For PbSe (rock salt), the goal is a density of 8.39 g/cm³ within 0.01 g/cm³, and PBEsol calculations in VASP 6.6.1 are used to find the strain along [110] under uniaxial stress that achieves it. Because the runs could be performed only at -1.6, -0.8, 0, +0.8 and +1.6 %, the search for the wanted value is restricted to these settings.

A first calculation at +1.6 % gives 8.31 g/cm³. The value so far was too low. Because stretching a crystal usually lowers its density, the next run used 0 %, which gave 8.36 g/cm³. Following a linear estimate of about -0.96 % from the last two runs, we take the closest available setting, -0.8 %, which gives 8.38 g/cm³. This lies within the tolerance, so the search ends here.

All of these runs are collected in the following table in the order in which they were carried out.

\begin{tabular}{lr}
\hline
strain (\%) & density (g/cm³) \\
\hline
1.6 & 8.31 \\
0 & 8.36 \\
-0.8 & 8.38 \\
\hline
\end{tabular}